The task is to find, among 11 crystals that contain palladium, a crystal with a longitudinal speed of sound of 4.7 km/s, within 0.1 km/s. We calculate the longitudinal speed of sound for one candidate after another, with r2SCAN in VASP. The table below lists the mean atomic mass of each candidate, which is already known.

| candidate | mean atomic mass (u) |
|---|---|
| Pd3Pt (Cu3Au type) | 128.6 |
| VPd2 (Immm) | 87.9 |
| TaPd (P4/mmm) | 143.7 |
| PdPt3 (Cu3Au type) | 172.9 |
| PdSnS (Pca2_1) | 85.7 |
| PdPt3S4 (Fmmm) | 102.5 |
| AuPd3 (Cu3Au type) | 129.1 |
| PdPt3Te8 (R-3) | 142.7 |
| YPdSb (half-Heusler) | 105.7 |
| HgPd (P4/mmm) | 153.5 |
| PdPt3Te5Se3 (R3) | 130.5 |

The choice is guided by what earlier results show for crystals that contain palladium. Within this group, a higher mean atomic mass mostly comes with a lower longitudinal speed of sound.

For AuPd3, the first crystal we calculate, the longitudinal speed of sound is 4.2 km/s. This is too low, so we turn to a crystal with a lower mean atomic mass: YPdSb, whose mean atomic mass is 105.7 u. It gives 4.6 km/s. This is close enough to the target, so we have found the crystal in question.